Which of 12 crystals that contain titanium has a formation energy of -0.528 eV/atom, within 0.100 eV/atom? We calculate the formation energy with r2SCAN in VASP, one candidate at a time. Earlier calculations give the mean nearest-neighbour distance of each candidate:

```
candidate      structure  mean nearest-neighbour distance (Å)
TiNbV2O8            Cmmm                               1.9561
TiAlNiRu            P4mm                               2.5669
TiSiO4             P-6m2                               1.6611
TiMoSiGe            P3m1                               2.5692
TiNbPb2O6         P4/mmm                               2.1420
TiSi2Ge4SnO16       Pmm2                               1.8397
Zr2TiO6           I4/mmm                               2.1557
TiNbCN               R3m                               2.1611
Ti2VWSi4            Pmm2                               2.5671
TiCoSiGe          Pmn2_1                               2.3988
TiSe2           I4_1/amd                               2.5211
Ti3MoSi2Ge2         Pmm2                               2.6353
```

Among crystals that contain titanium, earlier results link mean nearest-neighbour distance and formation energy: those with a larger mean nearest-neighbour distance mostly have a higher formation energy. This helps us pick.

The search begins with Zr2TiO6, which gives -3.493 eV/atom. Too low. We move to a larger mean nearest-neighbour distance and pick TiMoSiGe, whose mean nearest-neighbour distance is 2.5692 Å. This gives -0.276 eV/atom. From a straight line through the two most recent points, a mean nearest-neighbour distance of about 2.5368 Å is expected to meet the target. Among those left, TiSe2 (2.5211 Å) is nearest, and its result is -1.104 eV/atom. Below the target. Next candidate: Ti2VWSi4, with a larger mean nearest-neighbour distance of 2.5671 Å. Result: -0.311 eV/atom. The result is above the target. Next: a crystal with a smaller mean nearest-neighbour distance, namely TiAlNiRu (2.5669 Å). Result: -0.718 eV/atom. Result: no match. By the search rule and the data so far, the mean nearest-neighbour distance should lie between 2.5669 Å and 2.5671 Å. The remaining candidates all fall outside this range. Closest result: TiAlNiRu, with -0.718 eV/atom.